We search 17 crystals of space group Fm-3m for a Debye temperature of 496 K, within 10 K. Candidates are calculated one by one with MACE-MPA-0 in MACE. From earlier calculations, the candidates have these volumes per atom:

| candidate | volume per atom (Å³) |
|---|---|
| Ba2GaOsO6 | 13.4 |
| Co21Pt2B6 | 10.1 |
| Ba2ZrSnO6 | 15.0 |
| MgMoPb2O6 | 13.0 |
| KYHf2O6 | 13.8 |
| Ba2TlRuO6 | 15.2 |
| Mn8CN | 10.6 |
| TaAlPb2O6 | 12.5 |
| FeRuPb2O6 | 12.7 |
| TaCo6W | 11.9 |
| CaLaTi2O6 | 12.1 |
| Ni7Au | 11.8 |
| Sr2AgIO6 | 14.8 |
| FeNi7 | 11.0 |
| KScTi2O6 | 11.5 |
| Ba2ZrNbO6 | 14.9 |
| Ba2NbBiO6 | 16.6 |

In crystals of space group Fm-3m, a larger volume per atom tends to come with a lower Debye temperature. Earlier results show this, and it steers the next pick.

First comes Sr2AgIO6, with a result of 316 K. The value is too low. Next comes Ni7Au, whose volume per atom is smaller, at 11.8 Å³. It gives 411 K. This lies below the target. We move to a smaller volume per atom and pick Mn8CN (10.6 Å³). It gives 557 K. A linear estimate from the last two points gives a volume per atom of about 11.1 Å³. Of those left, FeNi7 comes nearest, with 11.0 Å³. It gives 495 K. This crystal fits. No further candidate is needed.